At which thickness of a film with (10-11) faces does the density of states near the Fermi level of LaAu2 (P6/mmm) reach 0.738 states/eV per atom, within 0.003 states/eV per atom? Answered by r2SCAN calculations in VASP. Runs are possible only at 5.4, 8.1, 10.8 and 13.5 Å.

Beginning at 13.5 Å: 0.791 states/eV per atom. Value too high at the extreme setting of the first run. That leaves settings on one side only. Next: 8.1 Å, giving 0.732 states/eV per atom.

Since the target falls between 8.1 Å and 13.5 Å, 10.8 Å is tried. It gives 0.739 states/eV per atom. This lies within tolerance. No further runs are needed.